Finding a target minimum direct gap among crystals of space group Fm-3m

The question here was which of the 11 crystals of space group Fm-3m reaches a minimum direct gap of 2.361 eV to within 0.200 eV. I used PBEsol in VASP 6.6.1 and calculated the candidates one after the other. Earlier calculations give the formation energy for every candidate. I list them below.

```
candidate,formation energy (eV/atom)
Ca6TiO8,-3.13
La2HfZnO6,-2.99
Rb2PdCl6,-1.25
Cs2PdCl6,-1.29
Tl2AgBiCl6,-0.86
Ba2TaAlO6,-3.12
CaZrF6,-3.86
Li3Bi,-0.57
Rb2NbBiO6,-1.87
ScInTl2F6,-2.56
CaLi6Cl8,-1.96
```

Earlier results for crystals of space group Fm-3m show that those with a higher formation energy mostly have a smaller minimum direct gap. I used this to guide my choice.

My first calculation was for Rb2NbBiO6, with a result of 0.206 eV. To bring the result up, I went to La2HfZnO6, which has a lower formation energy (-2.99 eV/atom). Its result was 2.304 eV. I took this crystal as the answer, having made two runs.